**Matching a required band gap within crystals that contain chlorine**

For 14 crystals that contain chlorine I look for a band gap of 3.669 eV, allowing 0.200 eV. The band gap is calculated in GPAW with PBEsol+D3, one candidate after another. Before these calculations I relaxed the crystal structures with a different method, r2SCAN. I list the candidates with their mean atomic mass, which is known in advance.

| candidate | structure | mean atomic mass (u) |
|---|---|---|
| Li2BrCl | Fd-3m | 32.3 |
| Cs2AgSbCl6 | Fm-3m | 70.8 |
| Rb6Br5Cl | C2/m | 79.0 |
| Li2BrCl | Imma | 32.3 |
| Cd2Ge2N3Cl3 | R3 | 51.8 |
| K2SnCl6 | Fm-3m | 45.5 |
| Rb12IBr10Cl | C2/m | 82.8 |
| Cs2TeCl6 | Fm-3m | 67.3 |
| Li2BrCl | R-3m | 32.3 |
| RbZn2BCl2O3 | R32 | 38.4 |
| BaCSNCl | P2_1/m | 46.2 |
| Hg2Ge2N3Cl3 | R3 | 69.5 |
| MgCdAsCl | P3m1 | 61.8 |
| Cs2NaSbCl6 | Fm-3m | 62.3 |

Among crystals that contain chlorine, a higher mean atomic mass has mostly gone with a smaller band gap in earlier results. I let this guide which candidate to try.

1. I start with Cd2Ge2N3Cl3 and obtain 0.981 eV.
2. That is too low, so I turn to a crystal with a lower mean atomic mass: Li2BrCl (Fd-3m), whose mean atomic mass is 32.3 u. It gives 5.069 eV.
3. The linear estimate through the last two points is a mean atomic mass of 39.0 u. The nearest candidate still open is RbZn2BCl2O3, with 38.4 u. The result is 3.795 eV.

The search is complete after three runs, since this is the crystal sought.